## The thickness of a film with (10-10) faces at which TiCoGe (P-62m) reaches a given density of states near the Fermi level

At what thickness of a film with (10-10) faces does the density of states near the Fermi level of TiCoGe (P-62m) come to 0.867 states/eV per atom, within 0.010 states/eV per atom? This is answered by calculations with PBEsol, carried out in the unnamed plane-wave code. Within this data set, results can only be looked up at 5.3, 10.5, 15.8 and 21.1 Å.

At 10.5 Å, the first calculation gives 0.896 states/eV per atom.

The value is above the target, and a single run does not show the direction to take. A second run at 15.8 Å gives 0.862 states/eV per atom. The result is within the tolerance, so the search stops here.